## Looking through films that contain tungsten for the right surface energy

We have 16 films that contain tungsten and want one whose surface energy is 0.44 J/m², give or take 0.09 J/m². The surface energy is calculated with PBEsol in Quantum ESPRESSO, one candidate at a time. The table below collects the mean nearest-neighbour distance of each candidate, taken from earlier calculations.

```
candidate,crystal structure,film,mean nearest-neighbour distance (Å)
AgW2(001),Fmmm,20.8 Å,2.69
NbW2Mo(010),Cmm2,6.7 Å,2.70
Nb2WMo2(110),C2/m,12.7 Å,2.65
TaWSi4(010),Cmmm,15.9 Å,2.58
ZrWN2(11-20),P-6m2,7.3 Å,2.08
TaW2(001),Fmmm,20.3 Å,2.72
TaWMo(010),Fmm2,6.8 Å,2.71
WO3(11-20),P6/mmm,8.6 Å,1.92
W2MoN3(11-20),P-6m2,7.1 Å,2.10
TaW(010),Cmm2,6.9 Å,2.73
TiNi4W(100),C2/m,7.7 Å,2.49
WMo6(11-20),R-3,5.9 Å,2.58
WMoN2(100),Imm2,7.1 Å,2.11
SrWO4(001),I4_1/a,8.9 Å,1.91
TaW2N3(10-10),P-62m,4.3 Å,2.08
Ta2W3(010),Fmmm,9.1 Å,2.72
```

In earlier results for films that contain tungsten, those with a larger mean nearest-neighbour distance have tended to show a higher surface energy, and we use that to choose the next candidate. First up is WMoN2(100), with a surface energy of 2.24 J/m². That is too high, so we moved to a crystal with a smaller mean nearest-neighbour distance: SrWO4(001), at 1.91 Å. It gives 0.47 J/m². So this is the crystal we were looking for, and the search ends after two runs.